## Finding the pressure at which Pd2Si (P6_3/mmc) reaches a given lattice parameter a

At what pressure does the lattice parameter a of Pd2Si (P6_3/mmc) reach 4.100 Å, to within 0.004 Å? We answer this with calculations using PBEsol in Quantum ESPRESSO. Runs are available only at 0, 5, 10, 15 and 20 GPa, and no intermediate settings may be used.

Our first run is made at 0 GPa, and it gives 4.160 Å. At this stage the value is too high. It is known that pressure usually shortens the lattice parameters, and so the setting 10 GPa should bring the value closer to the target. The run gives 4.120 Å. Drawing a straight line through the last two results, we expect the target near 15.0 GPa. We therefore run at 15 GPa, the closest setting available, and obtain 4.100 Å. The result lies within the tolerance, and the search for 4.100 Å is complete after three runs.